For InP (zinc blende), the band gap depends on the shear strain ε_xy. The aim is to find the setting that gives 0.44 eV within a tolerance of 0.01 eV, and LDA calculations in the unnamed plane-wave code are used for this. It is assumed that runs are possible at 0, +0.57, +0.86, +1.14, +1.43, +1.71 and +2 % and at no other settings.

First, the calculation is carried out at 0 %. The result is 0.58 eV.
At the first setting, which lies at one end of those available, the value is too high. It follows that the next candidate is +0.86 %. This run gives 0.51 eV.
From a linear estimate based on the last two results, the target should be reached near +1.72 %. The run is therefore made at +1.71 %, the closest setting available, and 0.44 eV is obtained.
The required value, 0.44 eV, is reproduced within the tolerance, and the search is concluded.

All runs described above are listed below in the order in which they were carried out.

```
strain (%),band gap (eV)
0,0.58
0.86,0.51
1.71,0.44
```